### Locating the biaxial strain in the (001) plane that yields a desired mean nearest-neighbour distance for RuAs2 (Pnnm)

The aim is a mean nearest-neighbour distance of 2.4722 Å (tolerance 0.0030 Å) for RuAs2 (Pnnm), to be reached by varying the biaxial strain in the (001) plane. Calculations use PBEsol in GPAW. Calculations are available only at 0, +0.8, +1.6 and +2.4 %.

A first calculation at 0 % returns 2.4340 Å. The value obtained so far is too low. It is known that stretching a crystal usually moves its atoms apart, so the search moves to +0.8 % and obtains 2.4524 Å. The last two results, joined by a straight line, meet the target at roughly +1.66 %. At +1.6 %, the nearest setting, the calculation yields 2.4712 Å. The result is close enough to the target of 2.4722 Å, so no further runs are needed.

For reference, each run is listed below in order of execution.

```
strain (%)	mean nearest-neighbour distance (Å)
0	2.4340
0.8	2.4524
1.6	2.4712
```